Among 16 crystals that contain hafnium, one with a mean nearest-neighbour distance of 1.9852 Å, within 0.0400 Å, was sought. Candidates were calculated one after another with MACE-MPA-0 in MACE 0.3.16. For all candidates, the mean atomic mass was known beforehand:

<table>
<tr><th>candidate</th><th>structure</th><th>mean atomic mass (u)</th></tr>
<tr><td>BaSr2Hf3O9</td><td>P-3m1</td><td>66.14</td></tr>
<tr><td>HfSi2GeSn2N8</td><td>Cm</td><td>46.91</td></tr>
<tr><td>ZrHf2Cr2N5</td><td>R3m</td><td>62.22</td></tr>
<tr><td>HfW3Si3Ge</td><td>Pm</td><td>110.86</td></tr>
<tr><td>Hf2Ge</td><td>I4/mcm</td><td>143.20</td></tr>
<tr><td>Zr2HfGe3O9</td><td>P-3m1</td><td>48.19</td></tr>
<tr><td>HfTi2NbO8</td><td>P2</td><td>41.26</td></tr>
<tr><td>Hf2CrN3</td><td>Immm</td><td>75.17</td></tr>
<tr><td>BaSrHf2S6</td><td>P-6m2</td><td>77.43</td></tr>
<tr><td>HfSiGeSnO8</td><td>Imm2</td><td>43.83</td></tr>
<tr><td>Ba3HfTi2O9</td><td>Cmm2</td><td>55.35</td></tr>
<tr><td>HfTi2VO8</td><td>P2</td><td>37.76</td></tr>
<tr><td>Zr2HfN3</td><td>P-3m1</td><td>67.16</td></tr>
<tr><td>HfAg2PbO4</td><td>P-3m1</td><td>83.18</td></tr>
<tr><td>ZrHfMo2O8</td><td>C222</td><td>49.13</td></tr>
<tr><td>Zr4Hf3Pb</td><td>Pmm2</td><td>138.45</td></tr>
</table>

The search drew on earlier results for crystals that contain hafnium, in which a higher mean atomic mass mostly coincided with a larger mean nearest-neighbour distance.

Candidate 1, Zr2HfGe3O9, gave a mean nearest-neighbour distance of 2.1037 Å. Above target, so the search moved to a lower mean atomic mass: HfTi2VO8 (37.76 u) gave 1.8981 Å. The last two results, joined by a straight line, pointed to a mean atomic mass of about 42.18 u. Among the remaining crystals, HfTi2NbO8 was closest at 41.26 u, giving 1.9832 Å. With this result inside the tolerance, the crystal was identified and no further candidates were examined. The search used three runs.